This entry seeks, among 13 films that contain nitrogen, one with a band gap of 1.570 eV, within 0.060 eV. The band gap is calculated for one candidate at a time with LDA in GPAW. From earlier calculations, the mean nearest-neighbour distance of every candidate is already known:

```
candidate,crystal structure,film,mean nearest-neighbour distance (Å)
TaNbN2(010),Imm2,7.2 Å,2.0827
B6AsP2N3(10-10),P31m,13.0 Å,1.6408
WN(11-20),WC type,7.1 Å,2.1006
Ge2SiN4(010),P2_1/m,6.0 Å,1.7228
AlInSbN(11-20),R3m,5.8 Å,2.0857
Sc2InN3(110),I4/mmm,4.5 Å,2.1325
ZrTiN2(110),P4/mmm,8.8 Å,2.0828
B5P3N2(110),–,"8 Å, N at the surface",1.7288
Al2PN(11-20),P3m1,5.2 Å,1.9542
CuPN2(110),I-42d,6.2 Å,1.6878
TiN(001),rock salt,8.3 Å,2.0165
InAlN2(110),I-42d,6.6 Å,1.8861
ZnGeN2(100),Pna2_1,5.4 Å,1.7945
```

In earlier results for films that contain nitrogen, crystals whose mean nearest-neighbour distance is larger mostly had a smaller band gap. The search follows this rule within the family.

Starting with Ge2SiN4(010) gives 1.397 eV. Since the result falls short of the target, CuPN2(110) follows, its mean nearest-neighbour distance being smaller at 1.6878 Å. The result is 1.559 eV. That value meets the target of 1.570 eV, so this crystal is the one looked for.